Finding the pressure at which In4SiO8 (C2/m) reaches a target band gap

This section seeks the pressure that brings the band gap of In4SiO8 (C2/m) to 1.330 eV, within 0.005 eV. The calculations are done with PBEsol in Quantum ESPRESSO. Only the settings 0, 1.5, 3 and 4.5 GPa were available for the runs.

First, 0 GPa is tried, giving 1.239 eV. Because the opening run already used the outermost setting and came out too low, the search could move in one direction only. The next run used 1.5 GPa, with the result 1.270 eV. According to a linear estimate from the last two runs, the target lies near 4.4 GPa. The closest available setting, 4.5 GPa, gives 1.330 eV. This is within the tolerance, so the search ends here.